Which biaxial strain in the (001) plane brings the strain normal to the plane of WMo2 (C2/m) to −0.928 %, give or take 0.200 %? The answer comes from PBEsol calculations in VASP. At present, the runs are limited to -2, -1, +1 and +2 %.

The search opens with a run at −2 %, which gives 1.809 %.

It is known that a crystal that is stretched in a plane usually gets thinner across it. With the current value too high, the next setting is −1 %, and it gives 0.884 %.

The last two runs, joined by a straight line, point to about +1.0 %. The nearest setting available is +1 %, and it gives −0.868 %.

This is within the tolerance, so the search ends here.